The question is at which biaxial strain in the (001) plane the density of CdCu2SnO4 (C2/m) reaches 6.25 g/cm³, within 0.01 g/cm³. We answer it with MACE-MPA-0+D3(BJ) calculations in MACE. The set of possible runs is limited to -2, -1, 0, +1 and +2 %.

Our first setting is 0 %, and it gives 6.12 g/cm³.

The current value is too low. It is known that stretching a crystal usually lowers its density. Following that, the next setting is -2 %, with a result of 6.25 g/cm³. So the result falls within the tolerance, and the search is finished after two runs.